### Locating a required electron affinity among films that contain oxygen

Target: an electron affinity of 3.2 eV ± 0.1 eV. Candidates: 12 films that contain oxygen. Method: PBE, SIESTA 5.4.2, one candidate per run. Structural relaxation preceded these calculations and was done with PBEsol. For each candidate, the band gap is already available from previous calculations, as follows.

| candidate | crystal structure | film | band gap (eV) |
|---|---|---|---|
| AgO(001) | I4_1/a | 11.5 Å | 0.3 |
| KSbO3(11-20) | R-3 | 5.4 Å | 2.5 |
| HfSiO4(110) | I4_1/amd | 9.3 Å | 4.5 |
| NbVO5(010) | Cm | 9.2 Å | 1.6 |
| SiGeO4(110) | I4_1md | 6.5 Å | 2.9 |
| TiO2(001) | I4_1/amd | 7.2 Å | 1.6 |
| LiNbO3(11-20) | R3c | 5.1 Å | 3.5 |
| ScTaO4(001) | P2/c | 10.2 Å | 3.3 |
| CdSnO3(0001) | R-3 | 10.0 Å | 1.7 |
| CaMoO4(001) | I4_1/a | 5.7 Å | 3.5 |
| NaVO3(001) | C2/c | 5.5 Å | 3.3 |
| TaNbO5(010) | P2_1/m | 5.7 Å | 2.2 |

Earlier results for films that contain oxygen show that those with a larger band gap mostly have a smaller electron affinity. This guides the choice of candidates.

The calculation of LiNbO3(11-20), as first candidate, yields 2.7 eV. Below target. Next: SiGeO4(110), smaller band gap (2.9 eV). Result: 5.5 eV. Since the value lies above the target, ScTaO4(001) is chosen for its larger band gap of 3.3 eV. Its result is 3.2 eV. This crystal meets the target of 3.2 eV, which concludes the search after three runs.